### Finding the strain along [111] under uniaxial stress that gives Rh (fcc) a chosen density

This section finds the strain along [111] under uniaxial stress at which Rh (fcc) has a density of 12.75 g/cm³, within 0.01 g/cm³. The runs use PBEsol in VASP. The available runs are limited to -1.2, 0, +1.2 and +2.4 %.

Starting at 0 %, the value is 12.67 g/cm³.

The next run uses -1.2 % and gives 12.75 g/cm³. This choice follows from the last result, which was too low, and from the fact that stretching a crystal usually lowers its density.

This meets the target of 12.75 g/cm³ within the tolerance. The search is complete.